# Finding the strain along [110] under uniaxial stress that gives Si2GeC (P-4m2) a chosen Fermi velocity

We ask at which strain along [110] under uniaxial stress the Fermi velocity of Si2GeC (P-4m2) reaches 5.21 ×10⁵ m/s, within 0.02 ×10⁵ m/s, and answer with PBEsol calculations in ABINIT 10.8.3. We restrict the search to -1.6, -0.8, 0, +0.8 and +1.6 %, since these are the only settings at which a run is possible.

We begin at -1.6 %, which gives 5.42 ×10⁵ m/s. Our first choice is the setting at one end of the range, and the result is too high. Only one side is left to search. We continue with -0.8 %, which gives 5.32 ×10⁵ m/s.

We fit a straight line to the last two runs and read off about +0.08 %. The run at 0 %, nearest to that, gives 5.22 ×10⁵ m/s. With this value inside the tolerance, the search is complete after three runs.